**Search among crystals of four elements for a target maximum lasting d-shell moment**

The maximum lasting d-shell moment was to come to 4.75 μB, within 0.10 μB, for one of 12 crystals of four elements. The candidates were calculated singly with PBEsol+DMFT in w2dynamics. The structures used here came from an earlier relaxation with HSE06. The DMFT results are for the paramagnetic state at 600 K. Each candidate's maximum instantaneous d-shell moment, known from previous calculations, is shown in the table below.

\begin{tabular}{lrr}
\hline
candidate & structure & max. instantaneous moment of a d shell (μB) \\
\hline
BaY2NiO5 & Immm & 1.9 \\
TiZn2SnO6 & R3 & 1.2 \\
La2TiInO6 & R-3 & 1.3 \\
SrMnWO6 & P312 & 3.1 \\
Li2TaNbSe6 & R3 & 1.7 \\
Ca2RuBiO6 & Fm-3m & 2.8 \\
Rh3IrSb4Se4 & R3 & 1.2 \\
Ca2LuRuO6 & C2/m & 2.7 \\
NaFeBi2O6 & R3 & 4.7 \\
Ba2LuRuO6 & Fm-3m & 2.7 \\
Ba2TlRuO6 & Fm-3m & 2.7 \\
SrSc2TiO6 & P4/mmm & 1.2 \\
\hline
\end{tabular}

For crystals of four elements, a larger maximum instantaneous d-shell moment had mostly gone with a larger maximum lasting d-shell moment in earlier results, and this was used to decide which candidate to try. Ca2RuBiO6 came first and gave a maximum lasting d-shell moment of 2.50 μB. The result was too low. Next came NaFeBi2O6, with a larger maximum instantaneous d-shell moment of 4.7 μB, which gave 4.70 μB. This was the crystal that was sought, and the search stopped after two runs.